Question: at which share of Sb replaced by Bi does the volume per atom of B4SbAsP2 (Pmm2) come to 14.03 Å³, within 0.02 Å³? I answer it with r2SCAN calculations in VASP 6.6.1. The available settings are 0, 33.3, 66.7 and 100 %, and nothing in between.

I begin with 66.7 % and get 13.89 Å³. That is below the target. I cannot yet tell the direction, so I run 100 % as well. Result: 14.02 Å³. Done. 100 % gives 14.02 Å³, close enough to 14.03 Å³.